The question is which biaxial strain in the (001) plane gives In4SbAs2P (Pm) a density of 5.295 g/cm³, with a tolerance of 0.010 g/cm³. MACE-MPA-0 calculations in MACE settle it. The available settings are -1.5, -0.75, 0, +0.75 and +1.5 %. No other setting can be run.

A first run at 0 % yields 5.197 g/cm³.

It is known that stretching a crystal usually lowers its density. Because the current value is too low, the next run used -1.5 % and obtained 5.296 g/cm³. Since the result is within the tolerance, the search ends.